Searching crystals of space group P4/mmm for a target minimum optical phonon frequency

We search 9 crystals of space group P4/mmm for a minimum optical phonon frequency of 116.81 cm⁻¹, within 3.00 cm⁻¹, calculating one candidate at a time with PBEsol in Quantum ESPRESSO 7.5. The table below collects the bulk modulus of each candidate, as earlier calculations give it.

```
candidate  bulk modulus (GPa)
SrCa2AsN                 60.4
Al2NiRh                 191.0
PtRu                    320.9
Al2NiRu                 193.6
K2NiCl4                  14.8
TiTaCN                  322.7
HfTa3C4                 322.1
Al3NiCu2                146.0
TiRu6W                  302.6
```

For crystals of space group P4/mmm, earlier results tell us something useful: when the bulk modulus is higher, the minimum optical phonon frequency is mostly higher too. So we let the bulk modulus steer the search. Our first calculation, for K2NiCl4, gives a minimum optical phonon frequency of 82.38 cm⁻¹. Too low. We move to a higher bulk modulus and take SrCa2AsN, whose bulk modulus is 60.4 GPa. It gives 14.98 cm⁻¹. The rule of thumb fails for SrCa2AsN, whose result moves away from the target. We note that bulk modulus isn't all that counts and keep going. Since we're below the target, we try TiRu6W, with its higher bulk modulus of 302.6 GPa. It gives 115.11 cm⁻¹. That matches what we want, so this crystal is our answer.